## Share of S replaced by Te required for a target lattice parameter c of Cd3SeS2 (Cm)

The share of S replaced by Te is sought at which Cd3SeS2 (Cm) has a lattice parameter c of 10.8240 Å within 0.0400 Å. Each run is a SevenNet-l3i5 calculation in SevenNet. Calculations are available only at 0, 25, 50, 75 and 100 %.

A first run at 50 % yields 10.5294 Å. The result falls short of the target, and one run cannot show the way, so a run at 25 % follows. It yields 10.3615 Å. By a straight line through the last two results, the target lies at about 94 %. Run at the nearest setting, 100 %: 10.9418 Å. The last two runs, joined by a straight line, reach the target at about 85 %. The run at 75 %, the nearest setting, yields 10.7177 Å. No setting meets the tolerance. The target 10.8240 Å lies between the results for 75 % and 100 %, but neither is close enough. The nearest is 75 %, with 10.7177 Å. Linear interpolation reaches the target at about 87 %.

Below, the same runs appear in the order in which they were carried out.

```
share replaced (%),c (Å)
50,10.5294
25,10.3615
100,10.9418
75,10.7177
```